**Searching crystals of space group P3m1 for a wanted bulk modulus**

The aim is to find, among 12 crystals of space group P3m1, one with a bulk modulus of 130.26 GPa, within 4.00 GPa. We calculate the bulk modulus for one candidate at a time with PBE+D3 in CP2K. The table below lists the mean nearest-neighbour distance of each candidate, as found in earlier calculations.

<table>
<tr><th>candidate</th><th>mean nearest-neighbour distance (Å)</th></tr>
<tr><td>InBPN</td><td>1.825</td></tr>
<tr><td>Al3As2P</td><td>2.419</td></tr>
<tr><td>Al3SbAsP</td><td>2.461</td></tr>
<tr><td>Hg3Te2S</td><td>2.707</td></tr>
<tr><td>AlTlAsP</td><td>2.507</td></tr>
<tr><td>Ag2PbAsI</td><td>2.764</td></tr>
<tr><td>Cd2Hg2SeS3</td><td>2.571</td></tr>
<tr><td>LuBiO3</td><td>2.303</td></tr>
<tr><td>ZnCdTe2</td><td>2.714</td></tr>
<tr><td>SiPb3</td><td>2.809</td></tr>
<tr><td>Al3AsP2</td><td>2.387</td></tr>
<tr><td>Zn2Cd2TeS3</td><td>2.446</td></tr>
</table>

Since earlier results for crystals of space group P3m1 show a larger mean nearest-neighbour distance mostly going with a lower bulk modulus, the search follows that pattern when choosing candidates. Starting with Al3AsP2, we get 79.00 GPa. Too low. We move to a smaller mean nearest-neighbour distance and try InBPN (1.825 Å), which gives 130.51 GPa. That matches the target of 130.26 GPa, so the search ends here.